Which shear strain between [001] and [110] gives MgSe (zinc blende) the wanted minimum direct gap

Here is how I found the shear strain between [001] and [110] at which MgSe (zinc blende) has a minimum direct gap of 3.738 eV, to within 0.008 eV. All runs were done with mBEEF in VASP 6.6.1. Runs are possible only at 0, +1.12, +2.25 and +3.38 %, so that is the set of settings to choose from.

At +2.25 %, the first calculation came out at 3.721 eV. Since the result was too low and one point alone gives no direction, I added a run at 0 %, which came out at 3.795 eV. With the target somewhere between the results at 0 % and +2.25 %, I chose +1.12 %, between the two, and obtained 3.759 eV. The search ended without a match. The target of 3.738 eV lies between the results for the neighbouring settings +1.12 % and +2.25 %, but neither comes within the tolerance. +2.25 % is the closer one, giving 3.721 eV. Interpolating linearly between the two, the target would be reached at about +1.7 %.